**YSc2Al2GaN6 (C2): setting the density by changing the pressure**

This search looks for the pressure at which the density of YSc2Al2GaN6 (C2) comes to 5.056 g/cm³, within 0.008 g/cm³. Each run uses PBE in Quantum ESPRESSO. Only the values 0, 2, 4 and 6 GPa can be sampled in the calculations.

We start at 0 GPa. The result is 4.889 g/cm³. The value is too low at this point. We moved to 4 GPa, since pressure raises the density. The new value is 5.006 g/cm³. The last two runs, joined by a straight line, point to about 5.7 GPa. At 6 GPa, the nearest available setting, the result is 5.056 g/cm³. The result is within the tolerance, so the search stops. In total we made three runs.

The following table gives all runs above, in the sequence in which they were made.

| pressure (GPa) | density (g/cm³) |
|---|---|
| 0 | 4.889 |
| 4 | 5.006 |
| 6 | 5.056 |